**Crystals of space group P3m1 that contain selenium and the search for a wanted band gap**

Among 8 crystals of space group P3m1 that contain selenium, we seek a band gap of 0.6 eV, allowing a deviation of 0.1 eV. Calculations with r2SCAN in VASP proceed one candidate at a time. A relaxation with PBEsol precedes these calculations and fixes the crystal structures. The following table lists the mean atomic mass of each candidate, which is known beforehand.

```
candidate	mean atomic mass (u)
Mg2ZnCdSe4	67.79
MgCd2SeS2	65.37
Mg2HgTe2Se	97.23
Cd3HgTe2Se2	118.87
Mg2Hg2SeS3	78.12
TiSnSe	81.85
ZnBeTeSe	70.24
Mg2Zn4Te3Se3	77.49
```

The choice of the next candidate follows a trend seen in earlier results for crystals of space group P3m1 that contain selenium: a higher mean atomic mass mostly comes with a smaller band gap.

The search starts with Cd3HgTe2Se2. Its band gap is 0.3 eV. Too low a value calls for a lower mean atomic mass. With 97.23 u, Mg2HgTe2Se fits, and its calculation yields 0.7 eV. The result meets the target of 0.6 eV, so this crystal is the one sought.